The aim of this series of runs is to find the share of Ge replaced by Si at which the density of MgGeN2 (Pna2_1) reaches 3.7 g/cm³, within 0.1 g/cm³. Each run is a PBE calculation in GPAW 26.7.0. Runs can be carried out at 0, 25, 50, 75 and 100 % and at no other settings.

The initial run is made at 75 % and gives 3.4 g/cm³. Because the value falls short of the target and the right direction cannot be told from a single run, a second run is placed at 100 %, with the result 3.1 g/cm³. A linear estimate from the last two runs places the target near 50 %, so the next run is made at the nearest available setting, 50 %. It yields 3.7 g/cm³. This meets the target of 3.7 g/cm³ within the tolerance, and the search stopped after three runs in total.